Setting the pressure to match a wanted static permittivity for Sc3InN4 (C2/m)

The question here is at which pressure the static permittivity of Sc3InN4 (C2/m) reaches 50.01, within 0.30. We answer it with PBE calculations in VASP. The set of settings that can be run is fixed to 0, 1.5, 3, 4.5 and 6 GPa.

To begin, we calculate at 1.5 GPa. The result is 48.02.

That is too low, and one run does not tell us which way to go, so we try 3 GPa next. It gives 46.28.

A linear estimate from the last two runs suggests −0.2 GPa. The nearest setting on offer is 0 GPa, and it gives 49.99.

This meets the target within the tolerance. The search took three runs in total.